### On the density of states near the Fermi level of crystals of space group Pmm2 that contain gallium and the choice of a crystal with a set value

To find which of 12 crystals of space group Pmm2 that contain gallium reaches a density of states near the Fermi level of 1.05 states/eV per atom to within 0.02 states/eV per atom, candidates were calculated in turn using PBE as implemented in GPAW. The table below lists the candidates together with their mean nearest-neighbour distance, taken from earlier calculations.

```
candidate,mean nearest-neighbour distance (Å)
Mg3Ga2Pt3,2.6940
GaSbAsP,2.5207
GaCuAg5Sn,2.8399
Nb3Cr3Ga2,2.4578
CsGaTeSe,2.7939
Ga2Cd3Pt3,2.6251
Zn3Ga2Pt3,2.6352
Ga3Au3Sn2,2.6442
Ga3Au3Sb2,2.6344
GaNi6Bi,2.5371
V3Cr3Ga2,2.3809
Cr3Ga2W3,2.4649
```

Earlier results for crystals of space group Pmm2 that contain gallium show that those with a larger mean nearest-neighbour distance mostly have a lower density of states near the Fermi level, and this trend guided the choice.

Starting with Mg3Ga2Pt3, the calculation gives a density of states near the Fermi level of 0.41 states/eV per atom. Too low a value calls for a smaller mean nearest-neighbour distance, so V3Cr3Ga2, with 2.3809 Å, follows and gives 1.04 states/eV per atom. Its result meets the target of 1.05 states/eV per atom within the tolerance, which identifies it as the crystal sought.